Using VASP 6.6.1 with revTPSS, the electron affinity is calculated for one candidate at a time, to find which of 13 films with (100) faces has a value of 3.711 eV, within 0.100 eV. A separate method, PBEsol, was used to relax the crystal structures before these calculations were made. The following table shows the band gap of the candidates, which is known from earlier calculations.

| candidate | crystal structure | film | band gap (eV) |
|---|---|---|---|
| SiO2(100) | P2_1 | 8.7 Å | 5.5 |
| Cs3H3Br2F4(100) | – | 9 Å, Br at the surface | 4.5 |
| BaHCl(100) | P4/nmm | 10.9 Å | 3.7 |
| GePbSeS(100) | Pmn2_1 | 8.1 Å | 1.0 |
| Sc2GeTe2Se2(100) | Imm2 | 8.4 Å | 0.4 |
| TaNbO5(100) | Pmn2_1 | 5.8 Å | 2.3 |
| GaIn2As3(100) | I-4m2 | 8.4 Å | 1.0 |
| In2TeS(100) | Pmn2_1 | 8.4 Å | 1.0 |
| GaIn4As4P(100) | I-4m2 | 8.4 Å | 1.0 |
| AlGa2SbAs2(100) | Imm2 | 8.3 Å | 0.7 |
| TiSiO4(100) | Cmmm | 15.6 Å | 1.1 |
| TaAlO4(100) | C2/m | 11.6 Å | 4.1 |
| MgTa2O6(100) | P4_2/mnm | 9.5 Å | 3.5 |

For films with (100) faces, previous calculations suggest that a larger band gap usually goes together with a smaller value of the electron affinity. The search made use of this trend.

1. For the first candidate, In2TeS(100), the calculated electron affinity is 4.330 eV.
2. Since the result is above the target, a crystal with a larger band gap is chosen next. This is TaNbO5(100), whose band gap is 2.3 eV, and it gives 3.790 eV.

With this value inside the tolerance, this crystal is the one that was looked for.